For SrSbP (P4/nmm), the biaxial strain in the (001) plane that gives a density of 4.442 g/cm³ within 0.010 g/cm³ is determined with r2SCAN, using VASP. The available settings are limited to 0, +0.8, +1.6 and +2.4 %.

At 0 %, a value of 4.577 g/cm³ is obtained in the first run. The value obtained so far is too high. Since stretching a crystal usually lowers its density, +0.8 % was run next, and 4.511 g/cm³ was obtained.

A straight line through the last two runs reaches the target at about +1.64 %. The nearest available setting, +1.6 %, gives 4.447 g/cm³. This is within the tolerance, and the search ends after three runs.